### Search of films that contain phosphorus for a specified value of electron affinity

Among 10 films that contain phosphorus, which one has an electron affinity of 4.195 eV, to within 0.050 eV? Candidates are calculated one after the other with PBE in GPAW with local orbitals. For all candidates, the band gap has already been calculated. The values are collected below.

```
candidate,crystal structure,film,band gap (eV)
LiBeP(100),P4/nmm,9.0 Å,1.620
ZnGeAsP(11-20),R3m,4.0 Å,1.152
Al10Ga5As9P6(100),–,"10 Å, P at the surface",0.876
TaPO(010),P2_1/c,5.7 Å,0.146
BP(11-20),R-3m,8.1 Å,0.369
AlInSbP(11-20),R3m,4.3 Å,1.677
AlIn2AsP2(100),Imm2,6.2 Å,0.717
CdSnBiP(11-20),R3m,4.5 Å,0.823
ScPO4(110),I4_1/amd,9.4 Å,3.919
InP(11-20),wurtzite,14.7 Å,1.076
```

Among films that contain phosphorus, a larger band gap has mostly been found together with a smaller electron affinity in earlier results, and the search is directed accordingly.

1. For CdSnBiP(11-20), the first crystal considered, the calculation gives 3.898 eV.
2. As the result is too low, a candidate with a smaller band gap is taken next. For BP(11-20) (0.369 eV), the calculation gives 4.840 eV.
3. The straight line through the two latest results reaches the target at a band gap near 0.680 eV. AlIn2AsP2(100), whose band gap of 0.717 eV is the closest among those left, gives 4.543 eV.

No candidate remains to be evaluated within the expected interval. The results obtained and the selection rule place the band gap of the wanted crystal between 0.717 eV and 0.823 eV, and no untried candidate lies there. The nearest value found was 3.898 eV, for CdSnBiP(11-20).